Finding the biaxial strain in the (001) plane that gives Al2CuAg (P2/m) a specified strain normal to the plane

The task is to find the biaxial strain in the (001) plane at which the strain normal to the plane of Al2CuAg (P2/m) reaches -1.891 %, within 0.200 %. This is answered by calculations with PBE in the unnamed code. Only the settings -2.4, -1.2, +1.2 and +2.4 % are available for the runs.

The first run, at -1.2 %, gives 1.486 %. It is known that a crystal that is stretched in a plane usually gets thinner across it. As the value so far is too high, the next setting lies on the side this indicates, and the run at +2.4 % gives -2.683 %. Drawing a straight line through the last two points puts the target near +1.7 %. The next run is therefore made at +1.2 %, the nearest available setting, and gives -1.440 %. The search ends without a setting that reaches -1.891 % within the tolerance. Between the neighbouring settings +1.2 % and +2.4 % the target is crossed, but neither result is close enough. Of the two, +1.2 % comes closest with -1.440 %. Interpolating linearly gives about +1.6 %.